**Picking a crystal from the crystals of space group R3m that contain sulfur by its density**

I want to find which of 16 crystals of space group R3m that contain sulfur has a density of 4.36 g/cm³, within 0.20 g/cm³. I calculate the density for one candidate at a time with r2SCAN+rVV10 in VASP.

I list the known mean atomic mass of every candidate here:

```
candidate  mean atomic mass (u)
HfSeS                      96.5
W4TeS7                     90.6
MgSnTeS                    75.7
Bi2Te2S                   141.0
Sb2Te2S                   106.2
ScBiTe2S                  108.2
Ga2CS                      45.9
WSeS                       98.3
As2Te2S                    87.4
NbS2                       52.3
CdHgS2                     94.3
ZnHg4S5                   102.8
BiSbTe2S                  123.6
Sb2TeSeS                   96.4
PdPtS2                     91.4
Al2SeS                     41.2
```

From what I have seen before for crystals of space group R3m that contain sulfur, the mean atomic mass and the density tend to rise together. I pick candidates on that basis. The first candidate is ScBiTe2S, and its density comes out as 6.26 g/cm³. The result is above the target, so I picked MgSnTeS, with a lower mean atomic mass of 75.7 u. Result: 4.94 g/cm³. By a straight line through the last two points, the target lies at a mean atomic mass of about 61.4 u. Of the candidates left, NbS2 is closest with 52.3 u. It gives 4.44 g/cm³. That matches 4.36 g/cm³ within tolerance, so I have my crystal.